Finding the pressure that gives H4C9N2O (C2/m) a chosen minimum direct gap

For H4C9N2O (C2/m), I searched for the pressure that gives a minimum direct gap of 1.35 eV within 0.01 eV, using calculations with rVV10 in the unnamed code. Runs were possible only at 0, 2, 4 and 6 GPa, so I had to choose from these values.

I began with a run at 0 GPa, which gave 1.47 eV.

I began with the extreme setting, but the value it gave was too high. All remaining settings lay on one side of it. With 2 GPa I obtained 1.35 eV. The result is within the tolerance, which ended the search after two runs.